Calculations with PBE in Quantum ESPRESSO 7.5, made for one candidate at a time, are used to identify which of 13 films that contain gallium has a surface energy of 2.0 J/m², within 0.1 J/m². Each candidate's mean nearest-neighbour distance, from earlier calculations, appears in the table below.

```
candidate          crystal structure    film  mean nearest-neighbour distance (Å)
Al3GaIn2N6(10-10)               P31m  14.8 Å                               1.9296
GaAgSbCl(11-20)                  R3m   8.7 Å                               2.5048
Ga2PN(11-20)                    P3m1   7.1 Å                               2.0202
Al3Ga2As5(11-20)                 R3m   6.1 Å                               2.4706
GaP(0001)                       R-3m  12.9 Å                               2.3430
GaCuS2(11-20)                   P3m1   5.7 Å                               2.2482
GaN(10-10)                  wurtzite  13.9 Å                               1.9226
AlGaSbAs(11-20)                 P3m1   8.4 Å                               2.5324
CaGa2P2(11-20)              P6_3/mmc   5.8 Å                               2.4357
MnGaNiAg(110)                   P4mm   8.1 Å                               2.5229
GaCo(110)                  CsCl type  12.2 Å                               2.4570
AlGa4P5(100)                   I-4m2   7.8 Å                               2.3547
GaAlN2(010)                       Cm   6.3 Å                               1.8545
```

Among films that contain gallium, a larger mean nearest-neighbour distance has mostly gone with a lower surface energy in earlier results. The choice of candidate follows this.

For the first candidate, GaAgSbCl(11-20), the surface energy comes out as 0.2 J/m².

Because the last result is too low, GaAlN2(010) is chosen next for its smaller mean nearest-neighbour distance, 1.8545 Å. It yields 1.9 J/m².

This crystal is therefore the one sought, and the search ends.